Which of 10 crystals of space group P31m has an elastic constant C11 of 97.46 GPa, within 7.00 GPa? I calculate the elastic constant C11 with PET-OMAD-S in UPET, one candidate at a time.

I list below the known volume per atom of the candidates, as obtained in earlier calculations.

| candidate | volume per atom (Å³) |
|---|---|
| Zn2CdSn3Se3S3 | 27.9 |
| NbV5C3 | 11.1 |
| Sc5AlN6 | 12.6 |
| Zn6Te2SeS3 | 22.5 |
| Ca6P3Br2Cl | 28.7 |
| GaIn5N6 | 14.8 |
| Hg3Pb3TeSe2S3 | 31.5 |
| Al5InP6 | 21.2 |
| GaIn5As6 | 27.3 |
| GaIn5P6 | 24.5 |

The choice follows what earlier results show for crystals of space group P31m, namely that the elastic constant C11 tends to fall as the volume per atom rises. The search begins with NbV5C3. Its elastic constant C11 is 407.88 GPa. Too high, so I move to a larger volume per atom and pick Hg3Pb3TeSe2S3 (31.5 Å³). The result is 43.16 GPa. Drawing a straight line through the last two points, I expect the target near a volume per atom of 28.5 Å³. I take Ca6P3Br2Cl, at 28.7 Å³ the nearest one left, and get 61.91 GPa. Linear estimate from the last two runs: a volume per atom of about 23.4 Å³. Of those left, Zn6Te2SeS3 (22.5 Å³) is nearest and gives 102.35 GPa. This is the crystal I was looking for, so the search ends here.